Among 10 crystals that contain gallium, I searched for one whose band gap equals 1.95 eV to within 0.08 eV, using r2SCAN+D3(BJ) calculations in the unnamed plane-wave code, one candidate at a time. Before these calculations, I relaxed all structures with PBE. Each candidate's mean atomic mass is known in advance, as shown in the table below.

```
candidate             mean atomic mass (u)
Ga3InSb4 (Cm)                          101
ScGaN2 (C2)                             36
AlGa2In3As3P3 (P31m)                    69
GaIn5N6 (Cm)                            61
GaInSbP (P3m1)                          84
AlGa2N3 (R3)                            35
Ga3InBi4 (Cm)                          145
Ga3InAs4 (Cm)                           78
GaIn2Sb3 (Cm)                          111
Ga3InN4 (Cm)                            48
```

Earlier results for crystals that contain gallium show that those with a higher mean atomic mass mostly have a smaller band gap. I used this to guide the choice of the next candidate. The band gap of AlGa2In3As3P3, the first candidate, is 0.33 eV. To raise the result, I turned to AlGa2N3, which has a lower mean atomic mass of 35 u. Its result is 2.87 eV. From a linear estimate based on the last two results, the target corresponds to a mean atomic mass near 47 u. The closest remaining candidate is Ga3InN4, with 48 u. Its result is 1.21 eV. Linearly, the last two results suggest a mean atomic mass of roughly 42 u. The nearest remaining candidate, ScGaN2 (36 u), gives 1.92 eV. This crystal is therefore the one I was looking for.